# Tuning the electron affinity of Bi2S3 (single layer) by strain along a shortest lattice vector under uniaxial stress

The aim is to find the strain along a shortest lattice vector under uniaxial stress at which the electron affinity of Bi2S3 (single layer) reaches 5.86 eV, within 0.02 eV. This is determined with LDA calculations in CP2K 2026.2. Runs are available at 0, +1.5, +3 and +6 % and at no intermediate or further settings.

Starting at 0 %, the calculated value is 5.48 eV.

With the first run at the edge of the range giving too low a value, the search could only move in one direction. +3 % was therefore used next and gave 5.66 eV.

The straight line through the two most recent results crosses the target at about +6.3 %. At +6 %, the nearest setting available, the result is 5.87 eV.

Since this is close enough to 5.86 eV, the search is complete.